For SiC (zinc blende), we search for the thickness of a hydrogen-capped film with (110) faces that gives an electron affinity of 2.851 eV within 0.040 eV, calculating each setting with r2SCAN in VASP. Keep in mind that calculations are available only at 6.2, 9.2, 12.3 and 15.4 Å, so the answer has to be one of these settings.

We start at 15.4 Å and obtain 3.187 eV.

Result of the first run, at an extreme setting: too high. Settings on one side are therefore excluded, and 9.2 Å is run next. It gives 2.859 eV. That is within the tolerance, which ends the search after two runs.